The target is a band gap of 5.799 eV for SiHCl2 (P2_1/c), within 0.020 eV. I varied the pressure and calculated each setting with HSE06 in the unnamed code. The crystal structures had been relaxed beforehand with r2SCAN+rVV10, a different method from the one used here. Any run would have to use one of 0, 2, 4 and 6 GPa.

At 2 GPa, the first result is 5.619 eV. The result falls short of the target. One run can't tell me which way to move, so I tried 6 GPa as well. It came out at 5.342 eV. A straight line through the last two runs reaches the target at about −0.6 GPa. The nearest available setting is 0 GPa, which gives 5.787 eV. This one is within the tolerance. The search is finished.

For reference, this is the full list of runs in order.

\begin{tabular}{lr}
\hline
pressure (GPa) & band gap (eV) \\
\hline
2 & 5.619 \\
6 & 5.342 \\
0 & 5.787 \\
\hline
\end{tabular}